Choosing the biaxial strain in the (001) plane that gives MgInNi2 (Heusler) a wanted volume per atom

This search concerns MgInNi2 (Heusler) and its volume per atom. The target is 14.690 Å³, with a tolerance of 0.009 Å³. The setting to vary is the biaxial strain in the (001) plane, and the runs use PBE in GPAW 26.7.0. The only settings that can be computed are -1.5, -0.75, 0, +0.75 and +1.5 %.

We begin with a run at 0 %. This gives 14.764 Å³. The current value is too high. From physics, stretching a crystal usually gives it more volume. The search therefore moves to -1.5 %. This run gives 14.684 Å³.

This is within the tolerance of the target. The search stops here. An interpolation between the runs puts exactly 14.690 Å³ at about -1.387 %.